Among 12 films that contain nitrogen, the aim was to find one with an ionisation energy of 4.2 eV, within 0.2 eV. Each candidate was calculated separately with r2SCAN in VASP.

The following table gives the band gap of the candidates, which had been calculated earlier.

| candidate | crystal structure | film | band gap (eV) |
|---|---|---|---|
| In3AsPN(010) | Cm | 8.1 Å | 1.082 |
| Li4HN(001) | I4_1/a | 4.9 Å | 1.346 |
| Al2PN(11-20) | P3m1 | 6.9 Å | 1.989 |
| ZnMoN2(11-20) | P6_3/mmc | 5.8 Å | 0.232 |
| KNO3(11-20) | R3m | 11.0 Å | 3.509 |
| AcN(10-10) | wurtzite | 3.7 Å | 0.419 |
| Al3AsPN(11-20) | P3m1 | 3.7 Å | 2.083 |
| CaCN2(11-20) | R-3m | 7.4 Å | 3.431 |
| BN(110) | zinc blende | 7.6 Å | 3.047 |
| GaB2N3(100) | Imm2 | 6.8 Å | 2.437 |
| GaN(110) | zinc blende | 11.1 Å | 1.920 |
| Sc2InN3(010) | Immm | 9.2 Å | 1.589 |

The choice was guided by earlier results for films that contain nitrogen, in which a larger band gap was mostly found together with a higher ionisation energy.

For the first candidate, Al3AsPN(11-20), the ionisation energy was 5.8 eV. To bring the value down, a candidate with a smaller band gap was needed. The choice was In3AsPN(010), at 1.082 eV, and its result was 5.3 eV. Because the result was too high, the search turned to a smaller band gap. ZnMoN2(11-20), with a band gap of 0.232 eV, gave 4.0 eV. The result was within the tolerance, so this crystal was the one looked for.